The question: at which biaxial strain in the (001) plane does the density of MnFeCoNi (Pmm2) reach 9.068 g/cm³, within 0.020 g/cm³? We answer it with PBEsol calculations in VASP. The available settings are -1.6, -0.8, 0, +0.8 and +1.6 %. No other values can be run.

Starting at 0 % gives 9.168 g/cm³. So far the value is too high. Physics helps here: stretching a crystal usually lowers its density. The next run therefore uses +0.8 % and gives 9.062 g/cm³. This meets the target of 9.068 g/cm³. The search took two runs.